Matching a target band gap among crystals of space group Cm that contain arsenic

Among 9 crystals of space group Cm that contain arsenic, we look for one with a band gap of 0.65 eV, within 0.03 eV, calculating each candidate separately with PW91 in GPAW. Before these calculations, all structures were relaxed with PBEsol.

Already available for all candidates is the mean atomic mass, shown in the table.

| candidate | mean atomic mass (u) |
|---|---|
| Ga5InAs6 | 76.08 |
| Al5InAs6 | 58.27 |
| AlGaIn4As5P | 80.13 |
| NbAsP | 66.27 |
| Ga2In4As5P | 83.69 |
| InB5As6 | 51.53 |
| TaNbAsP | 94.94 |
| In6Sb2AsP3 | 91.69 |
| Al2In4As5P | 76.57 |

Among crystals of space group Cm that contain arsenic, a higher mean atomic mass mostly goes with a smaller band gap, according to earlier results. The search uses this to choose the next candidate. Calculating TaNbAsP first gives a band gap of 0.00 eV. Too low. A lower mean atomic mass should help, so Ga5InAs6 (76.08 u) comes next and yields 0.24 eV. Since the value is too low, we turn to NbAsP, with a lower mean atomic mass of 66.27 u. The result is 0.00 eV. Against expectation, NbAsP gives a value further from the target, so the mean atomic mass is only part of the picture. The search continues. To bring the value up, the search moves to a lower mean atomic mass. With 51.53 u, InB5As6 is chosen, and it gives 0.65 eV. With this result, the search has found its crystal after four runs.